Which of 10 crystals that contain cadmium has an elastic constant C33 of 82.80 GPa, within 7.00 GPa, is determined by calculating the elastic constant C33 of one candidate at a time with r2SCAN in the unnamed plane-wave code. Values of formation energy for the candidates, as obtained in earlier calculations, are collected below.

| candidate | structure | formation energy (eV/atom) |
|---|---|---|
| Ga2CdO4 | I-4 | -1.79 |
| ZrCdO3 | R3c | -2.71 |
| Cd2HgSe2S | I-4m2 | -0.60 |
| In2CdSe4 | I-4 | -0.74 |
| K2ZnCdSb2 | P-6m2 | -0.49 |
| La2MnCdO6 | R-3 | -2.78 |
| CdHg2Te2Se | P3m1 | -0.35 |
| MgCdHgSe3 | P3m1 | -0.82 |
| Ca3La3CdPb | R-3m | -0.27 |
| GaCd2CuS4 | I-42m | -0.75 |

Earlier results for crystals that contain cadmium show that those with a higher formation energy mostly have a lower elastic constant C33. This guides the choice of candidates.

The first candidate is K2ZnCdSb2, with a calculated elastic constant C33 of 25.68 GPa. With the value too low, the next choice is MgCdHgSe3, whose formation energy of -0.82 eV/atom is lower. The calculation gives 79.23 GPa. With this result the target of 82.80 GPa is met within the tolerance, and the search among the crystals ends here.